One at a time, 12 sheets that contain selenium are calculated with r2SCAN+rVV10 in VASP until one gives an electron affinity of 4.431 eV within 0.060 eV. For each candidate, the band gap from earlier calculations is shown below.

| candidate | form | band gap (eV) |
|---|---|---|
| BiSbTeSe2 | 2 layers | 0.908 |
| PtTeSe | single layer | 0.648 |
| Pb2TeSe | single layer | 1.175 |
| PtSnSe2S2 | 3 layers | 1.183 |
| GeSnSeS | 2 layers | 1.098 |
| AgBiP2Se6 | 2 layers | 1.772 |
| SnSe2 | 2 layers | 0.995 |
| Sb4Te3Se3 | single layer | 0.406 |
| PtSnSe4 | single layer | 1.017 |
| Sn2TeSe | 2 layers | 1.026 |
| InSe | parallel, Se over a hollow | 1.485 |
| Ge4TeSe3 | single layer | 1.323 |

Guided by earlier results for sheets that contain selenium, in which a larger band gap mostly accompanies a smaller electron affinity, the search picks candidates accordingly. The calculation for PtTeSe comes first and returns 4.939 eV. Since the value is too high, SnSe2 is tried next, having a larger band gap of 0.995 eV. It yields 5.319 eV. With SnSe2, the rule of thumb based on band gap fails, and the result moves away from the target. The search continues. Next is InSe, whose band gap of 1.485 eV is larger. Its result is 4.441 eV. With this, the crystal sought is found after three runs.